Screening crystals with the rock-salt structure by lattice parameter a

To find a crystal with a lattice parameter a of 4.265 Å (within 0.080 Å) among 10 crystals with the rock-salt structure, I ran PBE+D3(BJ) calculations in SIESTA, one candidate after another. The mean atomic mass of every candidate is already known and is listed below.

| candidate | mean atomic mass (u) |
|---|---|
| CaO | 28.0 |
| LiBr | 43.4 |
| RbBr | 82.7 |
| ZnO | 40.7 |
| MgO | 20.2 |
| AgI | 117.4 |
| AgCl | 71.7 |
| AgBr | 93.9 |
| LaN | 76.5 |
| BaS | 84.7 |

Among crystals with the rock-salt structure, a higher mean atomic mass usually goes with a larger lattice parameter a, at least in earlier results. That steered which candidates I picked.

1. First up was CaO, at 4.796 Å.
2. Being above the target, this pointed towards a lower mean atomic mass, so I took MgO next, with a mean atomic mass of 20.2 u, and got 4.232 Å.

So this is the crystal in question, and the search ended after two runs.